The runs below search 13 crystals that contain selenium for one whose Debye temperature is 251.86 K, allowing 5.00 K either way. Each run covers one candidate and uses HSE06 in the unnamed code. The following table collects the volume per atom of the candidates, as found in earlier calculations.

| candidate | volume per atom (Å³) |
|---|---|
| CdGeSe2 (P4/mmm) | 22.5 |
| Cd3PbSe4 (Pm-3m) | 24.6 |
| Zn2SeO (P-4m2) | 16.6 |
| KInSe2 (R-3m) | 27.4 |
| Mg6Te5Se (C2/m) | 25.1 |
| Ga2CuAgTeSe3 (P1) | 25.0 |
| Ca2GaAgSe4 (I-42m) | 30.3 |
| MgSe (rock salt) | 20.4 |
| AlGaSe5 (I-4) | 25.4 |
| LiGa2AgSe4 (I-4) | 24.3 |
| LiGaSe2 (I-42d) | 23.4 |
| Pd3Se2 (R32) | 18.8 |
| CdPb3Se4 (Pm-3m) | 27.9 |

Within crystals that contain selenium, previous results show an opposite trend between the two properties: as the volume per atom increases, the Debye temperature mostly decreases. The next candidate is chosen with this in mind.

1. KInSe2 is calculated first, with a result of 230.91 K.
2. The last result is too low, so a crystal with a smaller volume per atom is next: AlGaSe5, whose volume per atom is 25.4 Å³. It gives 241.83 K.
3. Drawing a straight line through the last two points gives a volume per atom of roughly 23.6 Å³ for the target, and the nearest remaining candidate, LiGaSe2 (23.4 Å³), yields 252.94 K.

The search stops here, since this crystal is the one that was looked for.